Target volume per atom for V3Sn (Pm-3n): scan of share of Sn replaced by Al

Calculations with HISS in the unnamed code determine the share of Sn replaced by Al that brings the volume per atom of V3Sn (Pm-3n) to 13.751 Å³ within 0.040 Å³. Only the settings 0, 25, 50 and 75 % are available for runs.

At 25 %: 14.374 Å³.

Too high. One run does not show which way to go, so a second run at 75 %: 13.775 Å³.

That matches 13.751 Å³ within tolerance, and the search stops here, after two runs.